Screening films that contain aluminium by their ionisation energy

Which of 12 films that contain aluminium has an ionisation energy of 4.314 eV, within 0.070 eV? To find out, the ionisation energy is calculated for one candidate at a time with PW91 in SIESTA. Before these calculations, the crystal structures had been relaxed with a different method, namely PBE.

Each candidate's band gap is available from earlier calculations, and the table that follows sets these values side by side.

```
candidate          crystal structure                     film  band gap (eV)
AlGa2SbP2(11-20)                P3m1                    6.1 Å           0.28
AlGaAsN(11-20)                  P3m1                    3.6 Å           2.32
ScAlInN3(11-20)                 P3m1                    6.3 Å           0.17
Li3Al2GaO6(10-10)               P31m                    4.6 Å           2.21
Sc3AlN4(11-20)                  R-3m                    7.8 Å           0.24
AlGa2As3(010)                   Imm2                   18.3 Å           1.02
ScAlN2(11-20)                      –   9 Å, Al at the surface           0.95
AlGaInAs3(010)                     –  10 Å, As at the surface           0.88
Al2PN(11-20)                    P3m1                    8.7 Å           1.12
Sc3Al2InN6(11-20)                  –   9 Å, In at the surface           0.48
Al3GaInAs5(11-20)                R3m                    8.2 Å           1.22
Al3Ga2Sb3As2(010)                 Cm                    6.4 Å           0.23
```

In earlier results for films that contain aluminium, a larger band gap has mostly been accompanied by a higher ionisation energy. We use this trend to decide which of the candidates to examine. We start with AlGaInAs3(010), for which the calculation gives 4.911 eV. Being above the target, the result points toward a smaller band gap, so we calculate AlGa2SbP2(11-20) (0.28 eV) and find 5.018 eV. AlGa2SbP2(11-20) brings the value further from the target, contrary to the guide. The band gap is therefore not all that counts, and the search continues. Because the last value is too high, the next candidate should have a smaller band gap. ScAlInN3(11-20), at 0.17 eV, is chosen and yields 4.362 eV. This crystal is therefore the one the search was looking for.